In search of the right share of Cl replaced by Br: the effective hole mass of KCl (rock salt)

At which share of Cl replaced by Br does the effective hole mass of KCl (rock salt) reach 1.69 mₑ, within 0.02 mₑ? Calculations with r2SCAN+D3(BJ) in GPAW are used to answer this question. Relaxation of the crystal structures preceded these calculations and was carried out with PBEsol. Calculations are available only at the following settings: 0, 25, 50, 75 and 100 %.

At 50 %, the starting point, the calculation returns 1.46 mₑ. The result is too low. To learn which way the value moves, a second calculation is made at 75 %, which returns 1.42 mₑ. The change was in the wrong direction, and the next calculation is placed on the other side, at 25 %. The result is 1.58 mₑ. Direction correct, distance too short: the next run goes on to 0 % and gives 1.69 mₑ. With this result inside the tolerance, the search is complete after four runs.

The table below lists every run described above, in the order in which the runs were carried out.

| share replaced (%) | hole mass (mₑ) |
|---|---|
| 50 | 1.46 |
| 75 | 1.42 |
| 25 | 1.58 |
| 0 | 1.69 |